The question is which of 8 crystals that contain magnesium has a product of resistivity and mean free path equal to 9.722 ×10⁻¹⁶ Ω m² to within 0.100 ×10⁻¹⁶ Ω m². Candidates are calculated one after another with LDA, using VASP. Earlier calculations give the following values of volume per atom for the candidates.

| candidate | structure | volume per atom (Å³) |
|---|---|---|
| MgSc | CsCl type | 21.7 |
| Mg2Cd | antifluorite | 23.6 |
| LaMg | CsCl type | 28.7 |
| Mg2Sb | antifluorite | 26.1 |
| YMg | CsCl type | 25.5 |
| MgB2 | P6/mmm | 9.2 |
| Mg2Zn | antifluorite | 20.9 |
| MgRh | CsCl type | 14.2 |

The choice is guided by earlier results for crystals that contain magnesium: in these, the product of resistivity and mean free path is mostly larger where the volume per atom is larger.

The first candidate is YMg. Its product of resistivity and mean free path is 12.000 ×10⁻¹⁶ Ω m². Since the value exceeds the target, the search moves to a smaller volume per atom. MgRh, at 14.2 Å³, gives 7.615 ×10⁻¹⁶ Ω m². The two most recent results, on a straight line, reach the target at a volume per atom of approximately 19.6 Å³. Calculated next: Mg2Zn (20.9 Å³), with 8.955 ×10⁻¹⁶ Ω m². Linear estimate: target at volume per atom ≈ 24.7 Å³. Nearest remaining candidate: Mg2Cd, volume per atom 23.6 Å³. Result: 9.727 ×10⁻¹⁶ Ω m². This crystal is the one sought, and the search ends.